For K2Se (antifluorite), the uniaxial strain along z giving a shortest interatomic distance of 3.267 Å, within 0.002 Å, was sought. The runs used PBEsol in the unnamed plane-wave code. Runs were available for -3, -2.5, -2, -1, -0.5, 0, +0.5, +1.5, +2 and +2.5 %, and only for these.

The first run, at 0 %, gave 3.295 Å.

The result up to this point was too high, and stretching a crystal usually moves its atoms apart. The search accordingly moved to -2.5 %, where the value was 3.268 Å. This was within the tolerance, and the search ended after two runs.